## Control of the ionisation energy of SiGe3 (P6_3mc) through the thickness of a hydrogen-capped film with (10-10) faces

Calculations with VASP at the PBE+D3(BJ) level were used to find the thickness of a hydrogen-capped film with (10-10) faces for which the ionisation energy of SiGe3 (P6_3mc) lies within 0.030 eV of 4.538 eV. The crystal structures were relaxed beforehand with a different method, LDA. I could run the calculations only at the following settings: 3.4, 6.8, 10.2 and 13.6 Å.

At 10.2 Å, the first calculation yielded 4.394 eV. The result lay below the target, and with only one run the direction was unclear. A run at 3.4 Å gave 4.842 eV. With the target bracketed by 3.4 Å and 10.2 Å, I chose 6.8 Å, which lies in between, and obtained 4.535 eV. With this value inside the tolerance, I ended the search, having made three runs.